Matching a set band gap: survey of crystals that contain magnesium

The task is to find which of 11 crystals that contain magnesium has a band gap of 1.65 eV, to within 0.05 eV. The band gap is calculated for one candidate at a time with LDA in SIESTA. Before these calculations, all structures had been relaxed using r2SCAN+rVV10.

The candidates and their known mean atomic masses are listed below.

| candidate | structure | mean atomic mass (u) |
|---|---|---|
| MgH2O2 | P-3m1 | 11.7 |
| MgHfGe2O5 | P3m1 | 47.6 |
| MgZnSn2O4 | P4mm | 48.9 |
| MgSnSe2 | P4/nmm | 75.2 |
| Mg2ZnGe3O6 | Pm | 35.7 |
| MgSnS2 | P4/nmm | 51.8 |
| Mg2ZnSn5O8 | Pmm2 | 52.2 |
| Mg2ZnSn3O6 | Pm | 47.2 |
| MgZn2Sn5O8 | Pmm2 | 54.8 |
| Mg3Sn5O8 | P4mm | 49.7 |
| MgSnO2 | P4/nmm | 43.8 |

For crystals that contain magnesium, previous results indicate that the band gap is mostly smaller where the mean atomic mass is higher. The choice of the next candidate follows this trend. Starting with Mg2ZnSn3O6, the band gap comes out at 1.15 eV. The value falls short of the target. We therefore moved to MgSnO2, whose mean atomic mass is lower at 43.8 u, and obtained 1.67 eV. That matches the target of 1.65 eV, so this is the crystal being looked for.